### Finding the biaxial strain in the (0001) plane at which ZrNCl (R-3m) reaches a target density

The question: at which biaxial strain in the (0001) plane does the density of ZrNCl (R-3m) reach 4.925 g/cm³, within 0.010 g/cm³? We answer it with LDA calculations in CP2K 2026.2. Only -4.5, -3, -1.5 and 0 % can be used as settings.

At 0 %, the first run gives 4.748 g/cm³. So far the value is too low. Physics helps here: stretching a crystal usually lowers its density. The next run therefore uses -3 % and gives 4.923 g/cm³. At -3 % we get 4.923 g/cm³. This is within the tolerance, so the search ends here after two runs.